Out of 12 crystals that contain iron, which one has a Debye temperature of 478.43 K (within 7.00 K)? To find out, we calculated the Debye temperature for the candidates one after the other, using MACE-MPA-0 in MACE.

To guide the search, the table shows the known mean atomic mass of each candidate.

```
candidate              mean atomic mass (u)
CrFeNi2 (Pmmm)                           56
AlIn2Fe3Co6 (Immm)                       65
FeNi2Ir3Si3 (P3m1)                       93
Fe4Pt (I4/mmm)                           84
Ti2MnAl2FePt2 (P-4m2)                    81
MnFe5Co2NiPt (Pm)                        71
FeNi2 (Pmmm)                             58
FeNiPdPt (P4/mmm)                       104
Mn3Fe5 (Im-3m)                           56
Cr4Fe3RuN2 (I4/mmm)                      50
Fe3Ni4Pt (I4/mmm)                        75
FeCoNi (Imm2)                            58
```

Among crystals that contain iron, earlier results show that a lower Debye temperature is mostly found where the mean atomic mass is higher. This guided our choice.

1. For Ti2MnAl2FePt2, our first candidate, we get a Debye temperature of 346.62 K.
2. Since this is too low, the next candidate should have a lower mean atomic mass. We chose CrFeNi2 (56 u) and got 522.42 K.
3. A linear estimate based on the last two results gives a mean atomic mass of about 62 u. Of the remaining crystals, AlIn2Fe3Co6 is closest at 65 u, and its result is 428.32 K.
4. This is lower than we want, so we went to FeNi2, whose mean atomic mass of 58 u is lower. We get 480.31 K.

This matches 478.43 K within the tolerance, so the search is over.